Candidates for a target minimum direct gap among sheets that contain molybdenum

Question: which of 8 sheets that contain molybdenum has a minimum direct gap of 1.40 eV, within 0.05 eV? The minimum direct gap is calculated with r2SCAN+D3(BJ)-ATM in the unnamed code, one candidate at a time.

Table: mean nearest-neighbour distance of the candidates, from earlier calculations.

| candidate | form | mean nearest-neighbour distance (Å) |
|---|---|---|
| MoPBr | single layer | 2.5093 |
| CdMoTeO6 | single layer | 1.8600 |
| MoTeS | single layer | 2.5228 |
| MoSeS | 2 layers | 2.4407 |
| MoS2 | 2 layers | 2.4022 |
| NbReMoS6 | single layer | 2.3993 |
| MoTeSe | 3 layers | 2.5904 |
| WMoSe4 | 5 layers | 2.5264 |

Earlier results for sheets that contain molybdenum show that those with a larger mean nearest-neighbour distance mostly have a smaller minimum direct gap. This guides the choice of candidates. The search begins with CdMoTeO6, for which the calculated minimum direct gap is 3.71 eV. Too high. Moving to a larger mean nearest-neighbour distance, NbReMoS6 (2.3993 Å) is calculated next and gives 1.38 eV. This crystal satisfies the tolerance for the target value 1.40 eV, which ends the search after two runs.